Search among crystals that contain selenium for a target bulk modulus

Which of 11 crystals that contain selenium has a bulk modulus of 59 GPa, within 1 GPa? The bulk modulus is calculated with Stillinger-Weber in LAMMPS, one candidate at a time. The table below lists the mean nearest-neighbour distance of each candidate, taken from earlier calculations.

| candidate | mean nearest-neighbour distance (Å) |
|---|---|
| ZnHgSe2 (P-4m2) | 2.511 |
| Cd6TeSe5 (P3m1) | 2.630 |
| Zn3CdSe3S (R3m) | 2.431 |
| Cd4HgSe5 (P6_3mc) | 2.621 |
| Zn4TeSe2S (P1) | 2.436 |
| Hg5TeSe2S2 (C222) | 2.607 |
| Cd6Se5S (R3) | 2.582 |
| ZnCd5Te3Se3 (Cm) | 2.634 |
| Cd2TeSe (R3m) | 2.667 |
| Zn6CdTe4Se3 (R3m) | 2.547 |
| Zn6Te5Se (P3m1) | 2.590 |

Among crystals that contain selenium, a larger mean nearest-neighbour distance has mostly gone with a lower bulk modulus in earlier results. The search uses this as a guide. For the first candidate, Cd4HgSe5, the result is 53 GPa. Since the result is too low, Cd6Se5S is chosen for its smaller mean nearest-neighbour distance (2.582 Å). It gives 55 GPa. From a linear estimate through the last two results, the target lies near a mean nearest-neighbour distance of 2.504 Å. The closest remaining candidate is ZnHgSe2, at 2.511 Å, giving 58 GPa. Here the result falls within the tolerance, identifying this crystal as the one looked for.